Among 10 mercury-doped crystals, one is sought whose substitution energy equals 6.52 eV, to within 0.08 eV. Candidates are calculated one after another with r2SCAN, using VASP 6.6.1.

The table below lists the distance to the site's neighbours of every candidate, taken from earlier calculations.

```
candidate	crystal structure	defect	mean distance to neighbours (Å)
BaMg2Tl	Heusler	Hg-doped, cell of 32 atoms	3.23
AlCdAsSe	R3m	Hg-doped, cell of 28 atoms	2.67
CdTe	zinc blende	Hg-doped, cell of 32 atoms	2.85
AgInTe2	R-3m	Hg-doped, cell of 28 atoms	3.08
ZnBeSi2As4	I-4	Hg-doped, cell of 32 atoms	2.56
Al4NiCu	P3m1	Hg-doped, cell of 24 atoms	2.70
YAlN2	R-3m	Hg-doped, cell of 28 atoms	2.41
Li8AlGa3Rh4	P-43m	Hg-doped, cell of 32 atoms	2.69
Sr2InPd2	C2/c	Hg-doped, cell of 30 atoms	2.86
MgTe	wurtzite	Hg-doped, cell of 36 atoms	2.85
```

In mercury-doped crystals, a larger distance to the site's neighbours has usually been associated with a lower substitution energy. This observation, limited to mercury-doped crystals, guides the order in which candidates are examined.

The initial candidate, Hg-doped Li8AlGa3Rh4, gives a value of 1.03 eV. The value lies below the target. The next candidate is therefore Hg-doped YAlN2, with a smaller distance to the site's neighbours of 2.41 Å, and its calculation yields 6.49 eV. The result matches the target of 6.52 eV, so this crystal is the one sought, found after two runs.